# Search over pressure for the target density of Cu7Rh (P-6m2)

For Cu7Rh (P-6m2), the pressure is varied until the density equals 8.924 g/cm³ within 0.030 g/cm³. Each run is a PBEsol calculation in GPAW. The set of permitted settings is 0, 2.5, 5, 7.5 and 10 GPa. Runs outside this set are not possible.

The search starts at 7.5 GPa, which gives 9.171 g/cm³.

Value so far: too high. Known behaviour: pressure raises the density. Next setting: 2.5 GPa, result 8.909 g/cm³.

This is within tolerance of the target, and the search ends.